Which of 11 films with (11-20) faces has an electron affinity of 3.192 eV, within 0.050 eV? The electron affinity is calculated for one candidate at a time with PBEsol in GPAW 26.7.0. The band gap of each candidate is known from earlier calculations and is listed below.

```
candidate         crystal structure             film  band gap (eV)
Al3BiSbAs(11-20)               P3m1            4.3 Å          1.429
K2PtC2(11-20)                 P-3m1            5.1 Å          0.843
Zn2TeS(11-20)                   R3m            8.1 Å          1.862
Ge2Sn(11-20)                   P3m1  8.5 Å, H-capped          0.710
CaCdGeP2(11-20)              P6_3mc            4.0 Å          0.545
MgSiAs2(11-20)                 P3m1           10.1 Å          0.419
Al2CO(11-20)                  P-6m2            8.6 Å          2.243
MgZnCdO3(11-20)                P3m1            6.2 Å          1.008
Ge3Sn(11-20)                   P3m1  6.2 Å, H-capped          1.730
GaInP2(11-20)                   R3m            4.0 Å          1.863
GaAuTe2(11-20)                  R3m            4.4 Å          1.474
```

For films with (11-20) faces, previous results indicate that the electron affinity is mostly smaller where the band gap is larger. The choice of candidates is guided accordingly. The first candidate is MgSiAs2(11-20), with an electron affinity of 4.311 eV. The result is too high, so a crystal with a larger band gap is taken next: MgZnCdO3(11-20), with a band gap of 1.008 eV. It gives 4.246 eV. Being too high, the last result points to a larger band gap. Ge3Sn(11-20), with 1.730 eV, is calculated next and gives 3.219 eV. This is the crystal that was sought, and the search ends here.